At which thickness of a film with (110) faces does the band gap of InSb (zinc blende) come to 1.3 eV, within 0.1 eV? Calculations with r2SCAN, run in the unnamed code, are used to answer this. Runs are restricted to the settings 4.6, 9.1, 13.7 and 18.2 Å.

At 13.7 Å, the first result is 0.8 eV.

The result falls short of the target. To learn the direction, a second run is made at 4.6 Å. It gives 1.3 eV. At 4.6 Å the result, 1.3 eV, meets the target. The search stops here.